Among 11 crystals that contain sulfur, one with a maximum zone-centre phonon frequency without LO shift of 254 cm⁻¹ is sought. The tolerance is 10 cm⁻¹. Candidates are calculated one after the other with SevenNet-0 in SevenNet 0.13.0. Earlier calculations supply the volume per atom. The table gives it for every candidate.

\begin{tabular}{lr}
\hline
candidate & volume per atom (Å³) \\
\hline
Zn3TeS2 (I-4m2) & 23.14 \\
HfSnSO2 (P4/mmm) & 17.14 \\
LiAuS2 (C2/c) & 19.63 \\
Sn6SeS5 (C2/m) & 25.53 \\
ScAgS2 (P3m1) & 21.09 \\
BeGa2P2S (P-6m2) & 19.56 \\
Lu3InS4 (Pm-3m) & 20.47 \\
Lu3PbS4 (Pm-3m) & 21.53 \\
Zn4Te2SeS (C2/m) & 21.06 \\
CdPb3S4 (Pmmm) & 25.52 \\
CaPbS2 (R-3m) & 25.37 \\
\hline
\end{tabular}

Among crystals that contain sulfur, a larger volume per atom mostly goes with a lower maximum zone-centre phonon frequency without LO shift. Earlier results show this. The choice of candidate follows from it.

The first candidate is BeGa2P2S. Its maximum zone-centre phonon frequency without LO shift comes out at 880 cm⁻¹. That is too high. The next candidate has a larger volume per atom. It is Sn6SeS5, with a volume per atom of 25.53 Å³. It gives 193 cm⁻¹. The last two results define a straight line. It reaches the target at a volume per atom of roughly 25.00 Å³. CaPbS2, at 25.37 Å³, is the nearest remaining crystal. It yields 255 cm⁻¹. This crystal is the one sought. The search ends.